Which of 15 crystals of space group Pmm2 has a mean nearest-neighbour distance of 2.94 Å, within 0.03 Å? To find out, the mean nearest-neighbour distance is calculated with r2SCAN in GPAW for one candidate at a time. For every candidate we already know the mean atomic mass, as given in the following table.

<table>
<tr><th>candidate</th><th>mean atomic mass (u)</th></tr>
<tr><td>ZnCdSeS</td><td>72.21</td></tr>
<tr><td>YAgTeS</td><td>89.11</td></tr>
<tr><td>CrWN2</td><td>65.96</td></tr>
<tr><td>SrCaAsI</td><td>82.38</td></tr>
<tr><td>TiCu6Mo</td><td>65.64</td></tr>
<tr><td>TaSiSnC</td><td>84.94</td></tr>
<tr><td>HfTiMo2Si4</td><td>66.32</td></tr>
<tr><td>KInTeS</td><td>78.39</td></tr>
<tr><td>MgHgTeSe</td><td>107.87</td></tr>
<tr><td>NbVCN</td><td>42.47</td></tr>
<tr><td>Ag12Sn3Sb</td><td>110.77</td></tr>
<tr><td>Si11Sn</td><td>35.64</td></tr>
<tr><td>GaCu6Sb</td><td>71.59</td></tr>
<tr><td>CoNiSiGe</td><td>54.59</td></tr>
<tr><td>MgNiPI</td><td>60.22</td></tr>
</table>

The search is guided by a trend seen in earlier results for crystals of space group Pmm2, namely that those with a higher mean atomic mass mostly also have a larger mean nearest-neighbour distance.

The search opens with YAgTeS, which gives 2.67 Å.

Since the value is too low, we choose MgHgTeSe, which has a higher mean atomic mass of 107.87 u. The calculation yields 2.68 Å.

To raise the value, the next candidate is Ag12Sn3Sb, with a higher mean atomic mass, namely 110.77 u. Its result is 2.95 Å.

With this value inside the tolerance, the search is complete after three runs, and this crystal is the one sought.